This search determines the shear strain between [1-100] and [0001] that brings the mean nearest-neighbour distance of NbMoN2 (P3m1) to 2.171 Å, within 0.001 Å. Calculations use PBE and are performed in VASP. Runs are available only at the following settings: 0, +0.75, +1.5 and +2.25 %.

Starting at +1.5 %, the result is 2.177 Å. The value is too high, and the direction of change is not yet known. A second run at 0 % gives 2.187 Å. A straight line through the two most recent results crosses the target at approximately +2.40 %. Calculated at +2.25 %: 2.171 Å. The tolerance is met. No further runs are made.